Here I determine, with SevenNet-0 calculations in SevenNet 0.13.0, the biaxial strain in the (0001) plane at which CoCuPd (P-3m1) has a volume per atom of 13.100 Å³ within 0.030 Å³. I can give results for -1.5, -0.75, 0, +0.75 and +1.5 % only, since these are the settings at which runs are possible.

The first run, at 0 %, gives 13.022 Å³. So far the result is too low, and stretching a crystal usually gives it more volume. I therefore tried +1.5 % next and got 13.298 Å³. A linear estimate gives about +0.42 %. The nearest setting to that is +0.75 %, where the result is 13.163 Å³. No setting meets the tolerance. The target of 13.100 Å³ lies between the results for 0 % and +0.75 %, which are neighbours, but neither is close enough. The closest is +0.75 % with 13.163 Å³, and a straight line between the two results reaches the target at about +0.41 %.